We look for the number of layers at which WSeS (P-3m1) has a minimum direct gap of 1.797 eV. A result within 0.004 eV of this counts as a match. All runs use PBE in FLEUR. The atomic positions and cell shapes come from an earlier relaxation with PBE+D3(BJ). Only the following settings are open to us for calculations: 1, 2, 3 and 4 layers. Any answer must come from one of these.

The first run, at 4 layers, gives 1.744 eV. With 3 layers, the next run gives 1.745 eV. We chose this setting because the first run, made at one end of the range, gave a value that was too low, which leaves only the settings on one side. That step helped, but the target is still ahead. We continue in the same direction to 2 layers, which gives 1.798 eV. We have reached 1.797 eV within the tolerance, and the search ends here.

The table below lists every run described above, in the order in which it was made.

\begin{tabular}{lr}
\hline
layers & minimum direct gap (eV) \\
\hline
4 & 1.744 \\
3 & 1.745 \\
2 & 1.798 \\
\hline
\end{tabular}